# Finding the pressure that gives AlInO3 (P6_3/mmc) a chosen density

For AlInO3 (P6_3/mmc), the pressure is sought at which the density comes to 5.644 g/cm³ (within 0.007 g/cm³). The runs use PBE+D3 in SIESTA. The accessible settings are limited to 0, 1.5, 3 and 4.5 GPa.

The search starts at 0 GPa, which gives 5.603 g/cm³. 1.5 GPa is chosen next, because the value is too low and pressure raises the density. It gives 5.649 g/cm³. The result is close enough to 5.644 g/cm³, and the search is complete after two runs.